# Using the biaxial strain in the (001) plane to reach a target volume per atom for Si11Ge (Cm)

Suppose we need the volume per atom of Si11Ge (Cm) to be 21.81 Å³, to within 0.05 Å³. At which biaxial strain in the (001) plane does that happen? Calculations with PBE in GPAW can tell us. In this tutorial, the only settings we can run are 0, +1.2, +2.4 and +3.6 %.

Our first try is at +1.2 %, and it gives 21.12 Å³. So far the value is too low. Since stretching a crystal usually gives it more volume, the next setting should lie on the side this points to, so we try +2.4 %. It gives 21.47 Å³.

From the last two runs, a linear estimate puts the target at roughly +3.6 %. We take +3.6 %, the nearest available setting, and obtain 21.83 Å³. At +3.6 % the result of 21.83 Å³ meets the target, and the search ends after three runs.